At which biaxial strain in the (10-10) plane does the strain normal to the plane of SiC (wurtzite) reach 0.23 %? A deviation of 0.03 % is allowed. The runs use r2SCAN+rVV10 in VASP. The settings at which a calculation may be performed are restricted to -1, -0.5, +0.5 and +1 %.

At −1 %, the first run yields 0.30 %. So far the result was too high. It is known that a crystal that is stretched in a plane usually gets thinner across it. That pointed to −0.5 % as the next setting. The run gave 0.15 %. Between −1 % and −0.5 % there is no other setting. The target, 0.23 %, falls between their results. Neither is close enough. The best result is 0.30 %, from −1 %. Interpolating linearly gives an estimate of about −0.77 %.